The goal is a crystal with an electron affinity of 4.61 eV, within 0.20 eV. The candidates are 10 films with (110) faces that contain oxygen. We compute them one after another with r2SCAN+D3(BJ) in the unnamed plane-wave code. Previous calculations provide the mean nearest-neighbour distance for all candidates. The table below collects them.

```
candidate     crystal structure    film  mean nearest-neighbour distance (Å)
ThGeO4(110)            I4_1/amd  12.8 Å                                 1.85
SiO2(110)                rutile   8.9 Å                                 1.72
Li2VO2F(110)               C2/m   7.9 Å                                 1.90
SnO2(110)                rutile  10.2 Å                                 2.01
Mg2V2O7(110)               C2/m  15.1 Å                                 1.76
LaSO(110)                  Cmce  10.7 Å                                 2.22
Sr2SnO4(110)               Cmce  10.4 Å                                 2.14
IrO2(110)              I4_1/amd   5.5 Å                                 1.86
HfO2(110)                P2_1/c  10.8 Å                                 2.03
ZnO(110)               P4_2/mnm   5.9 Å                                 1.87
```

Previous results on films with (110) faces that contain oxygen indicate that the electron affinity is mostly smaller where the mean nearest-neighbour distance is larger. The search relies on this trend.

1. The first candidate is LaSO(110). Its electron affinity comes out as 1.61 eV.
2. The result undershoots. A smaller mean nearest-neighbour distance should help, so we take ZnO(110) (1.87 Å). It returns 4.64 eV.

It matches 4.61 eV within the tolerance. The search ends after two runs.